Target: a formation energy of -0.85 eV/atom, within 0.08 eV/atom. Candidates: 13 crystals that contain sodium. Method: MACE-MPA-0 in MACE, one candidate at a time.

For each candidate, the volume per atom is known from earlier calculations. The table shows these values.

\begin{tabular}{lrr}
\hline
candidate & structure & volume per atom (Å³) \\
\hline
NaLi7O4 & R-3m & 13.7 \\
Na2ZnSe2 & Ibam & 24.5 \\
Na2ZnS2 & Ibam & 21.6 \\
BaNaZrBiO6 & P4\_2/mmc & 15.1 \\
NaCa2Nb3O10 & P4/mmm & 14.7 \\
Na4SeSO8 & F222 & 14.0 \\
NaAgGeO3 & Pmm2 & 14.9 \\
NaLiIn2O2 & P4/mmm & 15.4 \\
KNa2LiO2 & I4mm & 17.3 \\
Na4Mg4Sb3P & Cm & 31.0 \\
Na2Li4InSb & R-3m & 21.0 \\
Na3AgGe2S6 & P1 & 25.0 \\
Na3CuBr4 & P-43m & 32.7 \\
\hline
\end{tabular}

Among crystals that contain sodium, a larger volume per atom mostly goes with a higher formation energy. Earlier results show this, and the search uses it. First we calculate NaAgGeO3. The formation energy is -1.35 eV/atom. Below the target, so we move to a larger volume per atom. Na2Li4InSb has 21.0 Å³ and gives -0.35 eV/atom. A linear estimate from the last two results gives a volume per atom of about 17.9 Å³. The closest remaining candidate is KNa2LiO2, at 17.3 Å³. The result is -1.34 eV/atom. No crystal was found. The volume per atom of the wanted crystal is expected to lie between 17.3 Å³ and 21.0 Å³, given the results and the rule that guided the search. None of the remaining candidates falls there. The nearest value came from KNa2LiO2: -1.34 eV/atom. The search used three runs in total.